**Finding the biaxial strain in the (110) plane at which YInF6 (P4/mmm) reaches a set density**

The task is to find the biaxial strain in the (110) plane at which YInF6 (P4/mmm) has a density of 3.40 g/cm³, to within 0.01 g/cm³. I use PET-MAD-S 1.6 in UPET 0.3.1 for the runs. In this workflow I am limited to the settings -1.5, -0.75, 0, +0.75 and +1.5 %.

My first run is at −1.5 % and gives 3.50 g/cm³. The value so far is too high. Since stretching a crystal usually lowers its density, I moved to −0.75 %, which gave 3.48 g/cm³. Drawing a straight line through the last two points, I expect the target at about +2.25 %. The run at +1.5 %, the nearest setting, gives 3.40 g/cm³. With that, the target is met and no further runs are needed.